The search covers 12 films that contain phosphorus. The goal is an ionisation energy of 4.61 eV within 0.05 eV, calculated for each candidate in turn with WC in GPAW 26.7.0. The crystal structures were relaxed with PBEsol before these calculations. Earlier calculations give the band gap for every candidate. We collect these values in the following table.

```
candidate	crystal structure	film	band gap (eV)
AlP(11-20)	wurtzite	9.7 Å	1.81
Na3PS3O(001)	–	14 Å, O at the surface	2.40
Al2GaIn2P5(010)	Cm	7.9 Å	1.36
In3SbAsP(010)	Imm2	10.9 Å	0.55
GaInAsP(010)	Pm	18.3 Å	0.91
Na3PS4(001)	–	14 Å, S at the surface	2.37
AlIn3P4(11-20)	P3m1	10.2 Å	1.47
Li3AgPCl(11-20)	R3m	3.5 Å	1.30
Na3PTeS3(001)	–	14 Å, Te at the surface	1.64
Ga3SbAsP(010)	Imm2	8.1 Å	0.64
Ga2InP3(010)	Imm2	11.8 Å	0.83
AlBPN(11-20)	R3m	6.3 Å	1.33
```

The choice follows a trend from earlier results for films that contain phosphorus. Where the band gap is larger, the ionisation energy is mostly higher as well.

1. You start with GaInAsP(010), which gives 5.01 eV.
2. To bring the value down, you take In3SbAsP(010), with a smaller band gap (0.55 eV), and obtain 4.58 eV.

The value is close enough to 4.61 eV, so this crystal is the answer.